## Target change in volume per atom search in boron-doped crystals that contain oxygen

Among 8 boron-doped crystals that contain oxygen, we look for a change in volume per atom of -3.508 %, to within 0.200 %, running LDA in VASP for one candidate after another.

From earlier calculations, each candidate has a known distance to the site's neighbours:

| candidate | crystal structure | defect | mean distance to neighbours (Å) |
|---|---|---|---|
| Fe2SiO4 | spinel | B-doped, cell of 28 atoms | 1.4909 |
| Si3SnO8 | Cmmm | B-doped, cell of 24 atoms | 1.9646 |
| SiO2 | P3_221 | B-doped, cell of 27 atoms | 1.4551 |
| SiGeO4 | Cmmm | B-doped, cell of 24 atoms | 1.9282 |
| SnSiO4 | Pc | B-doped, cell of 24 atoms | 1.4702 |
| La2Si3O9 | P6_3/m | B-doped, cell of 28 atoms | 1.4612 |
| Si3GeO8 | C2/m | B-doped, cell of 36 atoms | 1.9135 |
| GeO2 | P4_2/mnm | B-doped, cell of 24 atoms | 1.9623 |

The choice is guided by earlier results for boron-doped crystals that contain oxygen: where the distance to the site's neighbours is larger, the change in volume per atom is mostly larger too.

1. For B-doped GeO2, the first candidate, the change in volume per atom is -0.025 %.
2. Too high. Turning to a smaller distance to the site's neighbours, the next candidate is B-doped Fe2SiO4 (1.4909 Å), which gives -3.476 %.

This is the crystal that was looked for. It meets -3.508 %, and the search needed two runs.